Crystals that contain caesium with a prescribed band gap

Problem: which of 11 crystals that contain caesium has a band gap of 2.6 eV, within 0.1 eV? The band gap is calculated with PBE in VASP, one candidate at a time. The structures used here are those relaxed with LDA.

Known in advance for every candidate: the mean atomic mass.

| candidate | mean atomic mass (u) |
|---|---|
| Cs2TiIBrCl4 (I4mm) | 74 |
| Cs2Tl2Br3F3 (R3m) | 97 |
| Cs2InTlF6 (Fm-3m) | 70 |
| Cs2Al2Br3F3 (R3m) | 62 |
| Cs2Ge2Br3Cl3 (Cm) | 76 |
| Cs2TeCl6 (Fm-3m) | 67 |
| CsTlF3 (Fm-3m) | 79 |
| Cs2In2Br3F3 (R3m) | 79 |
| CsInF3 (Fm-3m) | 61 |
| Cs2YAsSe (P-6m2) | 102 |
| Cs2ZnPbBr6 (Pmm2) | 102 |

For crystals that contain caesium, earlier results indicate that the band gap is mostly smaller where the mean atomic mass is higher. The choice of candidates follows this trend.

For Cs2YAsSe, the first candidate, the calculated band gap is 0.2 eV. Too low. Next is a crystal with a lower mean atomic mass, namely Cs2TeCl6 (67 u), which gives 2.4 eV. The linear estimate from the last two results is a mean atomic mass of about 64 u. The closest remaining candidate is Cs2Al2Br3F3, at 62 u, which gives 2.5 eV. The result is within the tolerance, so this is the crystal that was looked for.